**Crystals of three elements with a specified minimum direct gap**

Among 11 crystals of three elements, a crystal is sought whose minimum direct gap is 3.32 eV ± 0.10 eV. Candidates are calculated one by one with r2SCAN+rVV10 in VASP 6.6.1. The volume per atom of each candidate is known from earlier calculations and is listed below.

| candidate | structure | volume per atom (Å³) |
|---|---|---|
| MgCd2O3 | P-3m1 | 11.77 |
| GaAlN2 | P3m1 | 10.86 |
| AlPO4 | I-4 | 14.76 |
| In2Ge2S5 | P-3m1 | 21.16 |
| ThPdSn | half-Heusler | 25.75 |
| Mo2Te3S | Imm2 | 24.09 |
| AlIn3P4 | P3m1 | 24.13 |
| PtSn4Se10 | P-3m1 | 25.33 |
| Al2SeS | P-6m2 | 23.35 |
| BaTiO3 | P4mm | 12.78 |
| ZrGeO3 | I4/m | 15.35 |

For crystals of three elements, earlier results indicate that the minimum direct gap is mostly smaller where the volume per atom is larger. The search uses this as a guide. The first candidate is Mo2Te3S, with a minimum direct gap of 0.73 eV. The result falls short of the target. The next candidate has a smaller volume per atom: ZrGeO3 (15.35 Å³), giving 2.11 eV. Too low. Next: GaAlN2, with a smaller volume per atom (10.86 Å³). Result: 3.38 eV. The tolerance is met, and this crystal is the one looked for. The search took three runs.